Task: find which of 11 crystals of space group I-4 has a formation energy of -1.3769 eV/atom, within 0.0500 eV/atom. The formation energy is calculated for one candidate at a time with PW91 in SIESTA.

Earlier calculations give the following values of mean nearest-neighbour distance for the candidates.

```
candidate   mean nearest-neighbour distance (Å)
AlIn2SbN4                                2.0579
Cu2ZnSnS4                                2.3451
AlIn4P5                                  2.4937
AlGaAg2Te4                               2.7112
CaGa2Se4                                 2.5260
LiMnPO4                                  1.7042
Ga2CdSe4                                 2.5017
Cu2ZnSnSe4                               2.4707
AlIn4As5                                 2.5912
AlGaIn2N4                                1.9964
AlIn4Sb5                                 2.7945
```

Guiding rule, from earlier results for crystals of space group I-4: the mean nearest-neighbour distance and the formation energy mostly rise together, so a larger mean nearest-neighbour distance points to a higher formation energy. Cu2ZnSnSe4 is calculated first and gives -0.3327 eV/atom. The value exceeds the target. Next is AlGaIn2N4, which has a smaller mean nearest-neighbour distance (1.9964 Å). Result: -0.5806 eV/atom. This is too high, so a crystal with a smaller mean nearest-neighbour distance is next: LiMnPO4, with 1.7042 Å. It gives -2.1826 eV/atom. Search stopped. Judging by the results and the rule that guided the search, the mean nearest-neighbour distance of the wanted crystal should lie between 1.7042 Å and 1.9964 Å. None of the candidates left untried has a mean nearest-neighbour distance in that range. The closest result came from AlGaIn2N4, at -0.5806 eV/atom. In total, three runs were made.